This memo records a search among 9 crystals that contain hafnium for a maximum zone-centre phonon frequency without LO shift of 370.6 cm⁻¹ within 20.0 cm⁻¹, calculating one candidate at a time with PBEsol in the unnamed code.

The table below gives the mean atomic mass of every candidate, which is known beforehand.

```json
[
  {"candidate": "HfVCN", "structure": "R3m", "mean atomic mass (u)": 64},
  {"candidate": "HfTaNb2N4", "structure": "P-6m2", "mean atomic mass (u)": 75},
  {"candidate": "HfNi2", "structure": "cubic Laves", "mean atomic mass (u)": 99},
  {"candidate": "Sr2HfTaO6", "structure": "I4/m", "mean atomic mass (u)": 63},
  {"candidate": "HfZnSi2O7", "structure": "C2", "mean atomic mass (u)": 37},
  {"candidate": "Mg2HfGeSe6", "structure": "R3", "mean atomic mass (u)": 77},
  {"candidate": "Zr4HfO10", "structure": "R-3m", "mean atomic mass (u)": 47},
  {"candidate": "HfTa2Nb2N5", "structure": "I4mm", "mean atomic mass (u)": 80},
  {"candidate": "HfIn3N4", "structure": "Pm-3m", "mean atomic mass (u)": 72}
]
```

Among crystals that contain hafnium, mean atomic mass and maximum zone-centre phonon frequency without LO shift mostly move in opposite directions in earlier results: a higher mean atomic mass goes with a lower maximum zone-centre phonon frequency without LO shift. The search uses this.

First run: HfTaNb2N4, giving 656.0 cm⁻¹.

To bring the value down, a crystal with a higher mean atomic mass is taken: HfNi2, at 99 u. Its result is 359.6 cm⁻¹.

This crystal satisfies the requirement, so no further candidates are checked. Total: two runs.